Tuning the mean nearest-neighbour distance of AlInCu2O4 (P-3m1) by adjusting the biaxial strain in the (10-10) plane

The target is a mean nearest-neighbour distance of 1.9351 Å for AlInCu2O4 (P-3m1), to within 0.0030 Å. Runs with SevenNet-l3i5 in SevenNet 0.13.0 at different values of the biaxial strain in the (10-10) plane are used to locate it. The available settings for this search are -1.5, 0, +1.5 and +3 %, so the answer has to be taken from these alone.

The first run, at +1.5 %, gives 1.9266 Å. Because stretching a crystal usually moves its atoms apart, a result that is too low tells us which side of the range to try next. We therefore choose +3 % and obtain 1.9426 Å. The search ends without a setting inside the tolerance. The target of 1.9351 Å falls between the results for +1.5 % and +3 %, which are adjacent among the available settings, yet both miss it. +3 % comes closest, with 1.9426 Å. Interpolating linearly between the two gives an estimate of about +2.3 %.